This section searches for the biaxial strain in the (0001) plane at which GaAlN2 (P3m1) has a minimum direct gap of 3.458 eV, within 0.010 eV. The runs use r2SCAN in VASP. The data set covers -2, -1, 0, +1 and +2 % and no intermediate settings.

At 0 %, the starting run gives 3.381 eV. Too low so far. A single point cannot tell which way the value moves, so another run is made at +2 %, giving 3.153 eV. The last two runs, joined by a straight line, point to about -0.7 %. The nearest setting available is -1 %, and it gives 3.427 eV. Still short of the target, though in the right direction. Going on to -2 % gives 3.455 eV. With the target of 3.458 eV met within the tolerance, the search ends.